Among 13 crystals that contain molybdenum, which one has a maximum zone-centre phonon frequency without LO shift of 1053 cm⁻¹, within 20 cm⁻¹? I find out with PBEsol calculations in Quantum ESPRESSO, one crystal at a time.

For each candidate I already have the mean atomic mass, shown in the table below.

```
candidate	mean atomic mass (u)
TaW2Mo (P4/mmm)	161
WMoC2 (P-3m1)	76
NiMo (P4/mmm)	77
TaRuWMo (F-43m)	140
RuWMo2 (Heusler)	119
CaMoO3 (cubic perovskite)	37
TiTaMo2 (Heusler)	105
SrMoO3 (cubic perovskite)	46
IrMoSi (half-Heusler)	105
BeMoO4 (F-43m)	28
MoSb (WC type)	109
PtRhMo6 (Pm-3)	109
VMo (CsCl type)	73
```

Earlier results for crystals that contain molybdenum show that those with a higher mean atomic mass mostly have a lower maximum zone-centre phonon frequency without LO shift. I use this to choose the next candidate.

Starting with TaRuWMo, I find 236 cm⁻¹. This is too low, so I take a crystal with a lower mean atomic mass next: CaMoO3, whose mean atomic mass is 37 u. It gives 697 cm⁻¹. Too low. The next candidate should have a lower mean atomic mass, so I pick BeMoO4 (28 u), which gives 1047 cm⁻¹. This is the crystal I was looking for, so the search ends after three runs.